A crystal with a set maximum gap near the Fermi level, chosen from point defects in crystals that contain indium

Among 14 point defects in crystals that contain indium, the aim is to find a crystal with a maximum gap near the Fermi level of 1.40 eV, within 0.07 eV. The calculations use PBE in VASP and treat one candidate at a time.

The table below collects the distance to the site's neighbours of the candidates, as found in earlier calculations.

```
candidate    crystal structure                                                                defect  mean distance to neighbours (Å)
AlIn3O6                     R3                                            Si-doped, cell of 40 atoms                           1.8582
GaInBi2O6                   R3                                            Cd-doped, cell of 30 atoms                           2.2359
Al3InN4                  Pm-3m                                             Y-doped, cell of 32 atoms                           2.1892
ScAlIn2O6                   R3                                            Zn-doped, cell of 40 atoms                           2.1004
Sc2Al2InN5                R-3m                                            Ga-doped, cell of 40 atoms                           2.1583
Al3In2N5                  R-3m                                            Ti-doped, cell of 40 atoms                           2.2289
Al3InSb2AsP               Pmm2                                            Si-doped, cell of 32 atoms                           2.4907
ScAl2InN4                  I-4                                            Pb-doped, cell of 32 atoms                           2.3236
AlInAs2                    R3m  Ge-doped, −1.2% biaxial strain in the (0001) plane, cell of 28 atoms                           2.5366
AlInAsP                   P3m1                                             C-doped, cell of 36 atoms                           2.1567
AlInO3                     R32                                            Sc-doped, cell of 40 atoms                           2.1439
AlGaInP3                  P3m1                                            Ge-doped, cell of 24 atoms                           2.4092
AlIn5P6                     Pm                                            Hg-doped, cell of 24 atoms                           2.5596
YSc2In2N5                  R3m                                                               6.67% C                           2.3813
```

Since earlier results for point defects in crystals that contain indium show that those with a larger distance to the site's neighbours mostly have a smaller maximum gap near the Fermi level, the distance to the site's neighbours of each candidate offered a guide to where its maximum gap near the Fermi level would lie.

The search starts with Ti-doped Al3In2N5, which gives a maximum gap near the Fermi level of 1.82 eV. The result lies above the target. The next candidate therefore has a larger distance to the site's neighbours: Pb-doped ScAl2InN4, at 2.3236 Å, which gives 1.40 eV. The search ends here, as this crystal is the one that was looked for.